This study searches for the biaxial strain in the (001) plane that brings the band gap of ZrHfGe2O8 (I-4) to 3.911 eV, to within 0.020 eV, using PBE calculations in VASP 6.6.1. Runs can be performed at 0, +1, +2 and +3 %, and at no settings in between.

We start at +2 %, where the calculation yields 3.635 eV.

As the result is too low and the direction of change is not yet known, we try +1 % next and obtain 3.797 eV.

From the last two runs, a linear estimate puts the target at about +0.3 %. The closest setting available is 0 %, and there the result is 3.908 eV.

With 3.908 eV at 0 %, the target of 3.911 eV is met. The search took three runs.